### The volume per atom of crystals that contain hafnium: a search for a given value

Which of 13 crystals that contain hafnium has a volume per atom of 10.0 Å³, within 0.5 Å³, is examined here with MACE-MPA-0+D3(BJ) in MACE 0.3.16, the volume per atom being calculated for one candidate at a time. The mean atomic mass is already known for each candidate and is listed in the following table.

```
candidate   structure  mean atomic mass (u)
ZrHfSi2O8         I-4                  37.8
HfSi3O8          C2/m                  32.6
Hf3N2O3          Cmcm                  76.4
HfSnPb2O6        P4mm                  80.8
ZrHfTiSiO8      I-4m2                  39.5
ZrHfTi2Se8       Pmm2                  83.1
KScHf2O6       P4/mmm                  53.7
ZrHfPb2O6          Pm                  78.0
Hf3SnSe2S6       C2/m                  83.7
Hf3TiSe7S          Cm                  97.3
Zr3HfO8            Cm                  48.3
HfSiO4         Pmn2_1                  45.1
HfS2           Pca2_1                  80.9
```

Among crystals that contain hafnium, a higher mean atomic mass has been found in earlier results to go mostly with a larger volume per atom, and the selection was guided accordingly.

The first crystal examined is ZrHfTi2Se8, and its volume per atom is 23.9 Å³.

This result is too high, so a crystal with a lower mean atomic mass is taken next: HfSi3O8, with a mean atomic mass of 32.6 u. It gives 8.9 Å³.

Linear estimation based on the previous two results points to a mean atomic mass of about 36.3 u. Accordingly, ZrHfSi2O8, with 37.8 u, is calculated next, giving 9.9 Å³.

This crystal meets the target within the tolerance and is thus the one being looked for.